Finding the strain along [1-100] under uniaxial stress that gives WS2 (R3m) a chosen mean nearest-neighbour distance

For WS2 (R3m), I searched for the strain along [1-100] under uniaxial stress that gives a mean nearest-neighbour distance of 2.4264 Å within 0.0010 Å, using calculations with rVV10 in the unnamed code. Only -2.4, -1.6, -0.8 and 0 % could be used as settings in my runs.

For a starting point I chose 0 %. This gave 2.4402 Å.

Because stretching a crystal usually moves its atoms apart, and my value was too high, I tried -1.6 % next and obtained 2.4271 Å. Since this lies within the tolerance, I took it as the final result and stopped.